Which of 11 crystals that contain titanium has a volume per atom of 22.19 Å³, within 0.40 Å³? The volume per atom is calculated with r2SCAN in VASP, one candidate at a time.

Each candidate's mean atomic mass is already available. The table shows it:

| candidate | structure | mean atomic mass (u) |
|---|---|---|
| TiTe2 | P4_2/nmc | 101.0 |
| TiSi | P4/mmm | 38.0 |
| TiAl3 | Pmmn | 32.2 |
| Ti2O | CdI2 type | 37.2 |
| TiAl2 | Cmmm | 33.9 |
| TiAl3 | P1 | 32.2 |
| TiOs3 | Cu3Au type | 154.6 |
| TiHg2 | fluorite | 149.7 |
| TiPbS3 | cubic perovskite | 70.2 |
| TiMnF3 | cubic perovskite | 32.0 |
| TiO | zinc blende | 31.9 |

We rely on a trend seen in crystals that contain titanium. There, the volume per atom is mostly larger when the mean atomic mass is higher. The trend applies only to crystals that contain titanium.

TiO is calculated first and gives 12.30 Å³.

Since the result is too low, the next choice is TiHg2, with a higher mean atomic mass of 149.7 u. The calculation gives 22.38 Å³.

This is within the tolerance. The search is complete.